This search looks for the number of layers at which Sn2SeS (Pmc2_1) reaches a band gap of 0.87 eV, within 0.03 eV. I ran the calculations with rev-vdW-DF2 in VASP. The available settings are limited to 1, 2, 3 and 4 layers, and I have no runs at any other value.

Starting point: 4 layers, result 0.59 eV. I started at the end of the available range and got a value that was too low. That leaves only the settings on one side, and I continued with 3 layers, which gave 0.72 eV. The direction was right, the step too small. At 1 layer I obtained 1.19 eV. Since 1 layer and 3 layers bracket the target, I tried 2 layers, between them, and got 0.89 eV. The result lies within the tolerance of the target, so no further runs are needed.